The question was at which biaxial strain in the (001) plane the density of HfTiO4 (Pc) reached 7.333 g/cm³, within 0.007 g/cm³. We answered it with PBE calculations in VASP 6.6.1. We could run the calculations at -1, -0.5, 0, +0.5 and +1 % and at no other settings.

At +1 %, the first run gave 7.219 g/cm³. Stretching a crystal usually lowers its density. The value so far was too low, so this fixed the side to search. We ran 0 % and obtained 7.292 g/cm³. Fitting a straight line to the last two points gave about −0.56 %. At −0.5 %, the nearest available setting, the value was 7.329 g/cm³. That fell within the tolerance. No further run was needed.